Screening crystals of space group Imm2 by volume per atom

PBEsol calculations in VASP are run on 15 crystals of space group Imm2, one at a time, until one shows a volume per atom of 21.292 Å³ within 0.700 Å³.

The candidates and their known mean atomic masses:

| candidate | mean atomic mass (u) |
|---|---|
| Zn3SnO4 | 47.36 |
| WMo3N2 | 83.28 |
| CsRbO2 | 62.59 |
| Mg3Be2O5 | 17.09 |
| V2SiSnO8 | 31.39 |
| MgSc2HfO6 | 38.87 |
| LaSc3Se6 | 74.76 |
| Nb4SiGe2Sn3 | 90.11 |
| TiCr3N2 | 38.64 |
| Al3In2Sb5 | 91.94 |
| CrMo2CN2 | 47.32 |
| Hg7SeS6 | 119.68 |
| TiTa3WC5 | 83.46 |
| Sc8Te3Se5 | 71.08 |
| CdCu3Sn2O8 | 47.75 |

In earlier results on crystals of space group Imm2, the volume per atom was mostly larger for those with a higher mean atomic mass. This trend guides the choice.

For Hg7SeS6, the first candidate, the calculated volume per atom is 25.994 Å³. To bring the value down, the next choice has a lower mean atomic mass: Al3In2Sb5, with 91.94 u, giving 31.317 Å³. The rule of thumb fails for Al3In2Sb5, whose result is further from the target. Since the mean atomic mass does not tell the whole story, the search continues. To bring the value down, the next choice has a lower mean atomic mass: CdCu3Sn2O8, with 47.75 u, giving 12.149 Å³. The last two results, joined by a straight line, point to a mean atomic mass of roughly 68.83 u. Among those left, Sc8Te3Se5 is closest at 71.08 u, and its result is 21.525 Å³. The result meets the target, so this crystal ends the search.